At what pressure does Al (fcc) have a Debye temperature of 501.8 K, within 6.0 K? Calculations with PBEsol in VASP 6.6.1 answer this. Calculations are available only at the following settings: 0, 3, 6 and 12 GPa.

The search begins at 6 GPa, with a result of 536.3 K. Too high, and with only one point the trend is unknown. A run at 0 GPa gives 467.0 K.

The last two runs, joined by a straight line, point to roughly 3.0 GPa. 3 GPa is the closest setting available and yields 503.8 K. That result meets the target of 501.8 K within the tolerance, so no further runs are needed.